What biaxial strain in the (0001) plane brings the maximum atomic spin moment of CrAgTe2 (R3m) to 3.10 μB? We accept anything within 0.01 μB and find it with PBE calculations in the unnamed code. The settings we can run are 0, +1, +2 and +3 %, and those are the only ones available to us.

First we try 0 %. The result is 3.04 μB. Since the first run sat at one end of the range and its value was already too low, there is only one direction left to go. So we move to +1 %, which gives 3.07 μB. A straight line through the last two runs reaches the target at about +2.0 %. The nearest setting we can use is +2 %, and it gives 3.10 μB. Close enough, so no further runs are needed.